Finding the pressure that gives As2H2C9S2Cl2 (P-1) a desired density

To find out which pressure gives As2H2C9S2Cl2 (P-1) a density of 2.64 g/cm³, within 0.01 g/cm³, we carry out a series of HSE06+D3(BJ) calculations in the unnamed code. Calculations are available only at the following settings: 0, 0.5, 1 and 2 GPa.

A first calculation at 0 GPa yields 2.47 g/cm³. With the result too low, we can rely on a simple physical fact: pressure raises the density. The setting that this suggests next is 0.5 GPa, and it gives 2.56 g/cm³.

The last two runs, joined by a straight line, suggest about 0.94 GPa. We therefore try 1 GPa, the nearest available setting, which gives 2.64 g/cm³. This is within the tolerance, so the search ends here after three runs.